The basal-plane lattice thermal conductivity at 300 K of MgSe (wurtzite) is to be brought to 14.13 W/(m K), within 0.20 W/(m K), by choosing the biaxial strain in the (0001) plane. Calculations use PET-OMat-S+D3(BJ) in UPET. Only the settings -2, -1, 0, +1 and +2 % are available for calculation.

At 0 %, the first run yields 15.30 W/(m K). This is above the target. Since one run gives no direction, a second is made at -1 %. The result is 14.11 W/(m K). The target is met at -1 %, with 14.11 W/(m K). In total, two runs were made.